# Finding the biaxial strain in the (001) plane that gives TiNiSi2 (P4/mmm) a chosen mean nearest-neighbour distance

The question here is at which biaxial strain in the (001) plane the mean nearest-neighbour distance of TiNiSi2 (P4/mmm) reaches 2.5744 Å, within 0.0010 Å. We answer it with PBEsol calculations in GPAW 26.7.0. The available settings are limited to -3, -1.5, 0, +1.5 and +3 %.

The first run, at +1.5 %, gives 2.5805 Å.

Our current value is too high, and stretching a crystal usually moves its atoms apart. The search therefore moves to 0 %, which gives 2.5749 Å. This lies within the tolerance around the target of 2.5744 Å, and the search stops after two runs.